### The minimum direct gap of W2MoO9 (P-3m1) as a function of biaxial strain in the (0001) plane

At which biaxial strain in the (0001) plane does W2MoO9 (P-3m1) reach a minimum direct gap of 0.51 eV, within 0.01 eV? We answer this with PBE calculations in VASP. The available settings are 0, +1.2, +2.4 and +3.6 %, and runs are limited to these.

A first run at 0 % returns 0.54 eV. Since the opening run used a limiting setting and its value was too high, only one side is left to try. Running +2.4 % next gives 0.48 eV. Linearly, the last two runs point to about +1.2 %. Running at +1.2 %, the nearest available, yields 0.52 eV. This lies within the tolerance of the target, so the search ends after three runs.